Calculations with HSE06@PBE, performed with GPAW, are used to establish at which biaxial strain in the (0001) plane the band gap of WMoTeSe3 (P3m1) comes to 1.089 eV within 0.030 eV. The structures used here had previously been relaxed with rev-vdW-DF2. The settings open to calculation are restricted to -0.8, 0, +0.8 and +1.6 %.

The starting point is 0 %, for which 1.194 eV is found. The value obtained is too high. To establish which way to go, a further run is carried out at -0.8 %, which yields 1.218 eV. The last step went in the wrong direction, so the next run is made at +0.8 %, on the other side. It gives 1.160 eV. The target has been approached but not reached, and the next run is accordingly made further on, at +1.6 %. The result is 1.013 eV. Between +0.8 % and +1.6 %, which are adjacent among the available settings, the result passes through the target of 1.089 eV. Neither setting, however, gives a value within the tolerance. The nearest value, 1.160 eV, is found at +0.8 %, and a straight line between the two results meets the target at about +1.19 %.